## Adjustment of biaxial strain in the (111) plane to reach a set mean nearest-neighbour distance for LiF (rock salt)

The aim was to find the biaxial strain in the (111) plane at which the mean nearest-neighbour distance of LiF (rock salt) reached 2.0090 Å, within 0.0008 Å. This was determined by calculations with SCAN in GPAW 26.7.0. Calculations could be carried out only at -0.5, 0, +0.5 and +1 %.

The run at 0 % came first and gave 2.0037 Å.

The value so far was too low. Since stretching a crystal usually moves its atoms apart, the next run used +0.5 %, which gave 2.0087 Å. The target of 2.0090 Å was thereby met within the tolerance, and the search ended after two runs.